This exercise looks for a minimum direct gap of 1.84 eV, within 0.10 eV, among 12 crystals of space group R3m. Candidates are run one after the other with GLLB-SC in GPAW 26.7.0. These calculations start from structures relaxed with PBE+D3(BJ).

Below, the candidates are listed with their known mean atomic mass.

| candidate | mean atomic mass (u) |
|---|---|
| In2SeS | 85.2 |
| ZnSiN2 | 30.4 |
| MoTeSe | 100.8 |
| Bi2Te2S | 141.0 |
| CaMgPBr | 43.8 |
| InBiSe3 | 112.1 |
| CaMgPI | 55.6 |
| ZnSnSe2 | 85.5 |
| HfSeS | 96.5 |
| CaMgPCl | 32.7 |
| MoSe2 | 84.6 |
| Bi2TeSeS | 131.3 |

Earlier results for crystals of space group R3m show that those with a higher mean atomic mass mostly have a smaller minimum direct gap. This guides the choice of the next candidate.

First we calculate Bi2TeSeS: the minimum direct gap is 0.49 eV.

Since the value is below the target, the next choice is HfSeS, whose mean atomic mass is lower at 96.5 u. The result is 1.58 eV.

Drawing a straight line through the last two results gives a mean atomic mass of about 88.2 u for the target. Next, then, is ZnSnSe2 (85.5 u), with 1.16 eV.

ZnSnSe2 went the wrong way relative to the target. The mean atomic mass does not tell the whole story, so the search continues. Since the value is below the target, the next choice is CaMgPI, whose mean atomic mass is lower at 55.6 u. The result is 4.03 eV.

The last two results, joined by a straight line, point to a mean atomic mass near 78.4 u. Running MoSe2, whose mean atomic mass of 84.6 u is the nearest among those left, gives 1.86 eV.

The result matches the target of 1.84 eV, so this is the crystal sought. The search ends after five runs.